## Finding the strain along [1-100] under uniaxial stress that gives Si5SnC6 (R3) a chosen volume per atom

Question: at which strain along [1-100] under uniaxial stress does the volume per atom of Si5SnC6 (R3) reach 11.280 Å³, within 0.009 Å³? Calculations with PBE in GPAW answer it. Only the settings -2.25, -1.5, -0.75 and 0 % are available for runs.

The search starts at 0 %, which gives 11.398 Å³. So far the value is too high, and stretching a crystal usually gives it more volume. Hence the next run uses -0.75 %. Result: 11.338 Å³.

By a straight line through the last two points, the target lies at about -1.47 %. -1.5 % is nearest and gives 11.278 Å³. This lies within the tolerance of the target, so no further run is needed. Total: three runs.